Identifying a crystal with a target Fermi velocity among crystals of space group P2/m that contain molybdenum

The task was to identify which of 8 crystals of space group P2/m that contain molybdenum has a Fermi velocity of 6.360 ×10⁵ m/s within 0.100 ×10⁵ m/s. The Fermi velocity was computed successively for individual candidates with r2SCAN in VASP.

The following table gives the known mean atomic mass of each candidate.

```
candidate  mean atomic mass (u)
TaW2Mo                    161.1
TaWMo2                    139.2
AgMo3                      98.9
AlWMo2                    100.7
Nb2WMo                    116.4
WMo3                      117.9
HfTiMo2                   104.6
NbW2Mo                    139.1
```

Among crystals of space group P2/m that contain molybdenum, a higher mean atomic mass has mostly been found together with a higher Fermi velocity in earlier results, and the selection of candidates was guided accordingly.

1. The search started with WMo3, whose Fermi velocity comes out as 7.614 ×10⁵ m/s.
2. With the value above the target, the search moved to AlWMo2, a crystal with a lower mean atomic mass (100.7 u), which gives 4.366 ×10⁵ m/s.
3. Linear estimation from the two most recent results points to a mean atomic mass of about 111.3 u. Among the remaining crystals, Nb2WMo, with 116.4 u, is closest and gave 6.362 ×10⁵ m/s.

With the tolerance met, this crystal is identified as the one sought.